**Adjusting the strain along [111] under uniaxial stress to set the volume per atom of BeSe (zinc blende)**

The search concerned BeSe (zinc blende): at which strain along [111] under uniaxial stress would its volume per atom be 16.581 Å³, within 0.020 Å³? It was carried out with PBE+D3(BJ) in VASP 6.6.1. Calculations could be performed at -3.6, -2.4, -1.2 and 0 %, and at these settings alone.

The value obtained in the first run, at 0 %, was 16.706 Å³.

The current result was too high. As stretching a crystal usually gives it more volume, the setting was moved to -2.4 %, where the value came out at 16.441 Å³.

A straight line through the last two runs reached the target at about -1.1 %. The nearest available setting was -1.2 %, which gave 16.572 Å³.

The result was therefore close enough to the target of 16.581 Å³, and no further runs were made.